The aim here is to find the share of Al replaced by In for which MgAl (R-3m) has a volume per atom of 22.7 Å³, within 0.2 Å³, using PET-MAD-S 1.6 calculations in UPET. Runs are limited to 0, 25, 50, 75 and 100 %, and no intermediate settings are available.

The first run, at 75 %, gives 21.8 Å³. The value falls short of the target. Since one run alone does not indicate the direction, we try 50 % next and obtain 20.9 Å³. From the last two runs, a linear estimate puts the target at roughly 100 %. The run at 100 %, the nearest available setting, gives 22.7 Å³. The result of 22.7 Å³ at 100 % is within the tolerance, which completes the search after three runs.